Calculations with PBE in GPAW 26.7.0 determine the share of P replaced by As at which the formation energy of Fe2P (P-62m) comes to −0.373 eV/atom, within 0.020 eV/atom. Settings other than 0, 33.3, 66.7 and 100 % are not available.

First run: 66.7 %, with −0.175 eV/atom. The value is too high. With only one run, the direction is unknown, so 33.3 % is tried next and gives −0.328 eV/atom.

Right direction, too short a step. The next run, further on at 0 %, gives −0.450 eV/atom. Between the neighbouring settings 0 % and 33.3 %, the results pass the target −0.373 eV/atom without either coming within the tolerance. Setting 33.3 % comes closest, with −0.328 eV/atom. By linear interpolation the target would be reached at about 21 %.